Which of 10 single layers has an effective electron mass of 0.81 mₑ? A deviation of up to 0.02 mₑ is accepted. The effective electron mass is computed with PBE in CP2K, for one crystal after another. The structures used here come from a prior relaxation with PBE+D3(BJ).

Earlier calculations provide the starting data. The table lists the minimum direct gap for each candidate.

| candidate | minimum direct gap (eV) |
|---|---|
| ZrMoTeO8 | 3.3 |
| ZrHf3Se7S | 0.5 |
| WMoO4 | 1.8 |
| WMoS4 | 1.8 |
| W2SeS3 | 1.9 |
| HfSn2Se6 | 0.9 |
| Nb2O5 | 2.9 |
| HfPt2S6 | 1.4 |
| Ta2BiPS4O4 | 2.5 |
| ZrHf3Se4S4 | 0.7 |

In earlier results for single layers, the minimum direct gap and the effective electron mass mostly rise together. Candidates with a larger minimum direct gap are therefore expected to have a larger effective electron mass. This guides the choice.

The first calculation is for ZrMoTeO8. The effective electron mass is 1.99 mₑ.

This result is too high. The next candidate therefore has a smaller minimum direct gap. It is HfSn2Se6, with a minimum direct gap of 0.9 eV. Its result is 0.40 mₑ.

A straight line through the last two results puts the target at a minimum direct gap of about 1.5 eV. Among the remaining candidates, HfPt2S6 comes nearest, at 1.4 eV. It gives 0.82 mₑ.

This is the crystal the search was looking for. It was found after three runs.